From a set of 12 crystals of space group P3m1, a crystal with an effective hole mass of 0.62 mₑ, within 0.04 mₑ, is to be found. For this, PBEsol calculations in VASP 6.6.1 are carried out on one candidate after another. Earlier calculations provide the minimum direct gap for every candidate. These values are given in the following table.

<table>
<tr><th>candidate</th><th>minimum direct gap (eV)</th></tr>
<tr><td>CsTiTlBr6</td><td>1.49</td></tr>
<tr><td>Cu2BrCl</td><td>0.50</td></tr>
<tr><td>SrHfS3</td><td>1.60</td></tr>
<tr><td>Be3HgTe2S2</td><td>0.60</td></tr>
<tr><td>KLiS2</td><td>1.37</td></tr>
<tr><td>LaAlInN3</td><td>0.64</td></tr>
<tr><td>LaYSc2O6</td><td>3.38</td></tr>
<tr><td>YAlP2</td><td>1.52</td></tr>
<tr><td>Cu2AuI3</td><td>0.51</td></tr>
<tr><td>SrMg2AsP</td><td>1.85</td></tr>
<tr><td>Zn3Te2S</td><td>0.37</td></tr>
<tr><td>ZnCd2HgS4</td><td>0.58</td></tr>
</table>

In earlier results for crystals of space group P3m1, the effective hole masses and minimum direct gaps mostly rise together: a larger minimum direct gap goes with a larger effective hole mass. The search draws on this.

1. The first calculation concerns Zn3Te2S. Its effective hole mass comes out at 0.18 mₑ.
2. To bring the result up, a candidate with a larger minimum direct gap is needed. The next calculation is for KLiS2, with a minimum direct gap of 1.37 eV, and gives 1.12 mₑ.
3. From the last two results, a straight line gives a minimum direct gap of about 0.84 eV as the estimate for the target. The candidate closest to it among those remaining is LaAlInN3 (0.64 eV), for which the calculation gives 0.66 mₑ.

With this result inside the tolerance, the search identifies this crystal as the one sought.